Which of the crystals that contain palladium has the wanted density of states near the Fermi level?

We search 10 crystals that contain palladium for a density of states near the Fermi level of 0.49 states/eV per atom, within 0.03 states/eV per atom, using PBEsol calculations in GPAW 26.7.0, one candidate after another. From earlier calculations, the volume per atom is already known for each candidate:

```
candidate    structure  volume per atom (Å³)
LuPd2Sn        Heusler                18.136
PdPt3Si4          Amm2                14.313
FeCoPd2        Heusler                13.225
InCuAuPd          P3m1                18.566
MnInNiPd         F-43m                14.555
Co2NiPd           Cmmm                11.678
Ni2Pd2SiGe3         Pm                14.210
FePdPt2           Pmmm                14.209
AgPd2Ge        Heusler                15.080
LaPd2Ge3        P6/mmm                18.546
```

To pick the next candidate, we use a trend seen in earlier results for crystals that contain palladium: a larger volume per atom mostly comes with a lower density of states near the Fermi level.

First, LuPd2Sn is calculated, giving 0.43 states/eV per atom.

Too low. A smaller volume per atom is needed, so AgPd2Ge (15.080 Å³) is next, giving 0.49 states/eV per atom.

This crystal matches the target of 0.49 states/eV per atom within the tolerance, so it is the one we were looking for.